The question is at which biaxial strain in the (001) plane the volume per atom of Pd2SeS3 (Pc) reaches 19.829 Å³, within 0.040 Å³. I answered it with rev-vdW-DF2 calculations in VASP. Runs are limited to -0.8, 0, +0.8 and +1.6 %, and no other settings are available.

Starting at 0 %, the result is 19.532 Å³. The current value is too low, and stretching a crystal usually gives it more volume. That makes +0.8 % the sensible next step. It gave 19.810 Å³. This one is inside the tolerance, which ends the search.